**Finding a suitable formation energy among crystals that contain iron**

The aim is to find, among 9 crystals that contain iron, a crystal whose formation energy is -0.3045 eV/atom to within 0.0700 eV/atom. Candidates were calculated one after another using LDA in the unnamed code. The following table lists the mean nearest-neighbour distance of each candidate, taken from earlier calculations.

```
candidate      structure  mean nearest-neighbour distance (Å)
La2MnFeO6          Fm-3m                               2.0409
Ti2Fe4SnC         P4/mmm                               2.3943
FeCoNiPt            Pmmm                               2.5171
Th2FeN3             Immm                               2.0913
Ti4Fe8SnC3         Pm-3m                               2.3159
Li4Fe4TeSe3S4       P3m1                               2.1916
Cr3Fe3Ir2          P-6m2                               2.4336
Al3Fe5              Cmmm                               2.3929
Fe5Co4Pt          P4/mmm                               2.4108
```

Among crystals that contain iron, a larger mean nearest-neighbour distance has in earlier results mostly gone together with a higher formation energy, and the search makes use of this. The value obtained for La2MnFeO6, the starting candidate, is -2.8383 eV/atom. As the result falls short of the target, the search moves to a larger mean nearest-neighbour distance. The next candidate, Cr3Fe3Ir2 (2.4336 Å), yields -0.1532 eV/atom. Linear estimate from the last two results: a mean nearest-neighbour distance of about 2.4115 Å. The closest remaining candidate is Fe5Co4Pt, at 2.4108 Å. It gives 0.0034 eV/atom. Against the rule of thumb, Fe5Co4Pt takes the result further from the target. This indicates that the mean nearest-neighbour distance does not account for everything, and the search is continued. As the result exceeds the target, the search moves to a smaller mean nearest-neighbour distance. The next candidate, Al3Fe5 (2.3929 Å), yields -0.3411 eV/atom. Since the value is within the tolerance, this crystal is identified as the one sought, and no further candidates need to be examined.